## Finding a crystal with the wanted minimum direct gap among crystals that contain aluminium

Out of 10 crystals that contain aluminium, I wanted one whose minimum direct gap came to 1.75 eV within 0.09 eV. I ran PBEsol calculations in the unnamed plane-wave code, one candidate after another.

I started from the formation energy values that earlier calculations had produced for the candidates:

\begin{tabular}{lr}
\hline
candidate & formation energy (eV/atom) \\
\hline
Al2GaInN4 (Pmm2) & -0.83 \\
Al4GaAs5 (Cm) & -0.41 \\
LuScAl2O6 (P2\_1/c) & -3.13 \\
Ba2TaAlO6 (P4/mmm) & -3.07 \\
Al2AsP (R3m) & -0.50 \\
Li3AlGa2O6 (P-31m) & -2.22 \\
AlGaCu2S4 (I-4) & -0.73 \\
Al2In3As5 (Imm2) & -0.28 \\
AlGaIn2AsP3 (Cm) & -0.32 \\
TaAl2SbO8 (Cm) & -2.51 \\
\hline
\end{tabular}

Earlier results for crystals that contain aluminium showed that those with a higher formation energy mostly had a smaller minimum direct gap, so I used that to guide the choice.

The first candidate was Al4GaAs5, and its minimum direct gap came out as 1.56 eV.

That was too low, so I took a crystal with a lower formation energy next: AlGaCu2S4, with a formation energy of −0.73 eV/atom. It gave 1.23 eV.

The step to AlGaCu2S4 led away from the target, against expectation, so the formation energy did not tell the whole story. The search continued. Since the value was too low, I went for Al2GaInN4, with a lower formation energy of −0.83 eV/atom. It came out at 1.73 eV.

That matched the target of 1.75 eV within the tolerance, which made this crystal the answer.